Which of 11 films with (11-20) faces has a surface energy of 1.141 J/m², within 0.070 J/m²? To answer this, the surface energy is computed with r2SCAN, using VASP 6.6.1, for one candidate at a time. Values of the mean nearest-neighbour distance for the candidates are known from earlier calculations and are collected below.

```
candidate,crystal structure,film,mean nearest-neighbour distance (Å)
CoNiSi3Ge(11-20),R3m,7.6 Å,2.319
GeSnSeS(11-20),R3m,4.0 Å,2.540
CdZnS2(11-20),P3m1,3.9 Å,2.306
TiTaSi2(11-20),R-3m,5.4 Å,2.493
Ge4SnTe4Se(11-20),R3m,4.2 Å,2.732
AlGa2As3(11-20),P3m1,8.0 Å,2.433
Cd2PCl(11-20),P3m1,4.3 Å,2.469
AlGa2Sb3(11-20),P3m1,6.6 Å,2.654
Si4C(11-20),R3m,5.2 Å,2.077
Nb2C(11-20),CdI2 type,7.8 Å,2.118
BaMgC2O6(11-20),R-3m,5.0 Å,1.493
```

For films with (11-20) faces, earlier results show a general trend: where the mean nearest-neighbour distance is larger, the surface energy is mostly lower. This trend guides the choice.

1. The calculation for AlGa2As3(11-20), the first candidate, gives 0.758 J/m².
2. The value falls short of the target. The next choice is CdZnS2(11-20), which has a smaller mean nearest-neighbour distance of 2.306 Å, and the calculation gives 0.350 J/m².
3. The result for CdZnS2(11-20) moved away from the target, against the rule of thumb, so the mean nearest-neighbour distance is not the only factor that matters. The search continues. Since the result is below the target, a crystal with a smaller mean nearest-neighbour distance is chosen next. This is Si4C(11-20), whose mean nearest-neighbour distance is 2.077 Å, and its result is 1.119 J/m².

That result is within the tolerance, so this is the crystal that was sought.